At which strain along [111] under uniaxial stress does Cu2O (Pn-3m) reach a transverse strain of -1.260 %, within 0.100 %? We determine this by rigid-ion Morse calculations with LAMMPS. The runs can only be carried out at the following settings: -3, -1.5, +1.5 and +3 %.

At +1.5 %, the first calculation gives -0.642 %. Known from physics: a crystal that is stretched in one direction usually shrinks across it. With the current value too high, the search moves to +3 % and obtains -1.321 %. That is close enough to the target, and no further run is needed. An interpolation between the runs places the exact value of -1.260 % at about +2.87 %.